Here is how I searched 13 films with (110) faces for an electron affinity of 0.911 eV, within 0.080 eV. The runs used HSE06 in VASP 6.6.1, one candidate at a time. Before these runs, the structures were relaxed with a different method, PBEsol.

Below is what earlier calculations give for the band gap of each candidate.

| candidate | crystal structure | film | band gap (eV) |
|---|---|---|---|
| PbS(110) | rock salt | 14.6 Å | 0.44 |
| KF(110) | – | 11 Å, K at the surface | 6.22 |
| YVO4(110) | I4_1/amd | 10.1 Å | 4.28 |
| HgTe(110) | zinc blende | 13.8 Å | 0.87 |
| GaAgTe2(110) | I-42d | 6.7 Å | 1.46 |
| AlP(110) | zinc blende | 5.8 Å | 1.04 |
| Cs2PtBr6(110) | – | 8 Å, Br at the surface | 2.76 |
| InN(110) | zinc blende | 10.6 Å | 1.11 |
| HfSiO4(110) | I4_1/amd | 9.3 Å | 6.11 |
| Al2SbAs(110) | – | 8 Å, Sb at the surface | 1.15 |
| CdO(110) | rock salt | 11.7 Å | 0.40 |
| GeS2(110) | I-42d | 9.8 Å | 3.09 |
| Pb5TeSe4(110) | C2/m | 8.2 Å | 1.44 |

Among films with (110) faces, a larger band gap mostly goes with a smaller electron affinity. That guides the choice here. First up was YVO4(110). The result was 4.333 eV. That is too high, so I picked a crystal with a larger band gap: KF(110), at 6.22 eV. It gave 0.887 eV. The answer is KF(110), with 0.887 eV. I needed two runs in total.